I want the share of Si replaced by Ge at which ZrPtSi2 (Pmma) has a density of 9.156 g/cm³, to within 0.080 g/cm³. The runs are MACE-MPA-0 calculations in MACE. My calculations are restricted to 0, 25, 50, 75 and 100 %, so the answer has to come from those runs.

First run at 100 %: 10.104 g/cm³. Result of the first run too high, and that run used the extreme setting at its end of the range. So I can only move one way. 75 % gives 9.770 g/cm³.

A straight line through the last two runs reaches the target at about 29 %. The nearest available setting is 25 %, which gives 8.950 g/cm³. The results at 25 % and 75 % bracket the target. I try 50 %, in between, and get 9.337 g/cm³. Neither 25 % nor 50 % gets within the tolerance of the target, although 9.156 g/cm³ lies between their results and no setting lies between them. I record 50 % as closest, at 9.337 g/cm³. By linear interpolation, 9.156 g/cm³ would be reached at about 38 %.